Find the share of P replaced by Sb for which the density of GaB3P4 (P-43m) is 5.6 g/cm³, to within 0.1 g/cm³. The density comes from PBEsol calculations in VASP. The available settings are 0, 25, 50, 75 and 100 %. There are no runs at any other setting.

At 25 %, the result is 4.4 g/cm³. Too low, and one run alone gives no direction. At 0 % the result is 3.5 g/cm³.

Draw a straight line through the last two points: it hits the target near 58 %. We take 50 %, the closest setting, and get 5.1 g/cm³. A straight line through the last two runs reaches the target at about 66 %. The nearest available setting is 75 %, which gives 5.6 g/cm³. That meets the target of 5.6 g/cm³ within the tolerance, which ends the search.